The task is to find, among 11 crystals of four elements, one with an effective hole mass of 0.635 mₑ ± 0.100 mₑ. Candidates are calculated one after another with LDA in VASP. Lattice and atomic positions were taken from an earlier relaxation carried out with PBEsol. For each candidate, the table lists the band gap obtained in earlier calculations.

\begin{tabular}{lrr}
\hline
candidate & structure & band gap (eV) \\
\hline
Si2GeSnO8 & Imm2 & 2.6 \\
Ge2SnTe2Se & P3m1 & 0.3 \\
AlInCdTe4 & I-4 & 1.1 \\
AlGa4InP6 & R3 & 1.2 \\
LuYTa2O8 & C2 & 3.9 \\
LuYSi2O7 & C2 & 4.7 \\
MgZnSnO3 & P3m1 & 0.8 \\
Pb2Sb3AsO12 & P312 & 1.9 \\
KNaLi2Te2 & Pmma & 1.9 \\
HfZnSi2O7 & C2 & 4.0 \\
K2BrClO6 & R3m & 4.3 \\
\hline
\end{tabular}

The choice of candidates is guided by a trend seen in earlier results for crystals of four elements: where the band gap is larger, the effective hole mass is mostly larger as well.

Starting with K2BrClO6, the calculated effective hole mass is 2.052 mₑ.

The result lies above the target, which points to a smaller band gap. The next candidate is Pb2Sb3AsO12, with 1.9 eV, and it gives 0.667 mₑ.

The result for Pb2Sb3AsO12, 0.667 mₑ, meets the target, and the search ends there after two runs.